## Finding the pressure that gives Bi2TeO2 (R3m) a chosen density

Here the pressure serves as the setting to be tuned. The goal is a density of 9.81 g/cm³ for Bi2TeO2 (R3m), within 0.06 g/cm³, as calculated with rev-vdW-DF2 in VASP 6.6.1. Only the settings 0, 2, 4, 6 and 8 GPa are accessible in the calculations.

The search begins at 4 GPa, which gives 9.58 g/cm³. The value obtained so far was too low. It is known that pressure raises the density. The next run therefore used 6 GPa, on the side this points to. It gave 9.83 g/cm³. With this result, the target of 9.81 g/cm³ is met within the tolerance. The search is complete. An interpolation between the runs places the exact value of 9.81 g/cm³ at about 5.84 GPa.